Using SevenNet-0 in SevenNet, the mean nearest-neighbour distance of 11 crystals of space group P3_121 that contain oxygen is calculated one candidate at a time until one lies within 0.010 Å of 1.788 Å.

The following table lists the mean atomic mass of each candidate, which is already available.

```
candidate  mean atomic mass (u)
AlSbO4                       35
BSbO4                        33
AlPO4                        20
AlAsO4                       28
GaSbO4                       43
GaAsO4                       35
TiO2                         27
BPO4                         18
GaBiO4                       57
GaPO4                        27
SiO2                         20
```

Earlier results for crystals of space group P3_121 that contain oxygen show that those with a higher mean atomic mass mostly have a larger mean nearest-neighbour distance. This trend guides the choice of candidates.

Starting with GaSbO4, the result is 1.863 Å.

Being above the target, this calls for a lower mean atomic mass. AlSbO4, at 35 u, gives 1.788 Å.

This crystal satisfies the tolerance and is the one looked for, and the search concludes after two runs.